This entry searches 11 crystals that contain gallium for one with a band gap of 0.538 eV, within 0.070 eV. Candidates are calculated one by one with r2SCAN+D3(BJ) in GPAW. Geometries were not relaxed here. They were taken from a relaxation with PBEsol. For every candidate, the mean atomic mass is already known. It is listed below.

\begin{tabular}{lr}
\hline
candidate & mean atomic mass (u) \\
\hline
Ga4SbAs3 (P-43m) & 78.2 \\
AlGaInSb3 (P3m1) & 96.1 \\
Ga6SbAs3P2 (Cm) & 68.9 \\
AlGa2P3 (P3m1) & 43.2 \\
GaAlSb2 (P3m1) & 85.1 \\
GaAlP2 (R3m) & 39.7 \\
GaIn3N4 (Pm) & 58.8 \\
Al2Ga2Sb3As (Fmm2) & 79.2 \\
Ga3As2P (Pmn2\_1) & 65.0 \\
AlGaSe3 (Cc) & 66.7 \\
GaBiAsP (P3m1) & 96.1 \\
\hline
\end{tabular}

For crystals that contain gallium, earlier results indicate that the band gap is mostly smaller where the mean atomic mass is higher. The search uses this to decide which candidate to try. The first candidate is AlGa2P3. Its band gap is 1.897 eV. The result is above the target. Ga4SbAs3 has a higher mean atomic mass (78.2 u) and is tried next. It gives 0.490 eV. This is the one that was looked for, with the target of 0.538 eV met.